Tuning the bulk modulus of GaAlSb2 (Cm) through the share of Sb replaced by As

We look for the share of Sb replaced by As that gives GaAlSb2 (Cm) a bulk modulus of 48.9 GPa, within 0.7 GPa, using PBE calculations in VASP. The available runs cover 0, 25, 50, 75 and 100 % and nothing in between.

The first run, at 50 %, gives 54.0 GPa. That is too high, and a single run does not show which way to go, so a second run follows at 0 %. It gives 47.5 GPa. The target lies between the results at 0 % and 50 %, so the next run goes to 25 %, between the two. It gives 50.9 GPa. No setting reaches the target of 48.9 GPa. It lies between the results for the neighbouring settings 0 % and 25 %, but neither is within the tolerance. The closer of the two is 0 %, with 47.5 GPa, and a straight line between the two results meets the target at about 10 %.